Screening crystals of three elements for a target band gap

Problem: find a crystal among 14 crystals of three elements with a band gap of 6.337 eV, within 0.200 eV. Method: calculate the band gap with PBE0@PBE in GPAW, candidate by candidate. Before these calculations, the structures had been relaxed with r2SCAN.

The following table gives the known mean atomic mass for each candidate.

```json
[
  {"candidate": "AlIn5N6", "structure": "P31m", "mean atomic mass (u)": 57},
  {"candidate": "Cd4SeS3", "structure": "P-43m", "mean atomic mass (u)": 78},
  {"candidate": "LiAsO3", "structure": "R-3", "mean atomic mass (u)": 26},
  {"candidate": "Cd3HgS4", "structure": "Cm", "mean atomic mass (u)": 83},
  {"candidate": "In2HgSe4", "structure": "I-4", "mean atomic mass (u)": 107},
  {"candidate": "In2Ge2O7", "structure": "Fd-3m", "mean atomic mass (u)": 44},
  {"candidate": "HfSnO4", "structure": "I4_1md", "mean atomic mass (u)": 60},
  {"candidate": "Ca4Sb2O", "structure": "I4/mmm", "mean atomic mass (u)": 60},
  {"candidate": "CdSnO3", "structure": "Pnma", "mean atomic mass (u)": 56},
  {"candidate": "Li2ICl", "structure": "P4/mmm", "mean atomic mass (u)": 44},
  {"candidate": "B3As2P", "structure": "Imm2", "mean atomic mass (u)": 36},
  {"candidate": "NaSbF6", "structure": "Fm-3m", "mean atomic mass (u)": 32},
  {"candidate": "CaBrCl", "structure": "P2/m", "mean atomic mass (u)": 52},
  {"candidate": "Al4As3P", "structure": "Cm", "mean atomic mass (u)": 45}
]
```

The choice is guided by earlier results for crystals of three elements, in which a higher mean atomic mass mostly comes with a smaller band gap. For the first candidate, In2Ge2O7, the calculation gives 3.766 eV. This is too low, so the next candidate should have a lower mean atomic mass: LiAsO3, with 26 u. It gives 6.529 eV. Its value matches the target of 6.337 eV within the tolerance, and the search stops after two runs.